Wanted is the thickness of a film with (11-20) faces at which the ionisation energy of MgGeN2 (P3m1) comes to 4.934 eV, give or take 0.020 eV. The answer comes from calculations with PBEsol in VASP 6.6.1. Runs are possible only at 4.8, 6.4, 8 and 9.6 Å.

The search starts at 4.8 Å. The result is 5.254 eV. The first run used an end setting. Its result is too high. So the remaining candidates all lie on one side. The run at 6.4 Å comes next. It yields 5.078 eV.

The step helped but did not reach the target. A further step to 9.6 Å gives 4.837 eV. The runs at 6.4 Å and 9.6 Å bracket the target. The next run is at 8 Å, which lies between the two. It gives 4.925 eV. The result is close enough to the target. No further runs are needed.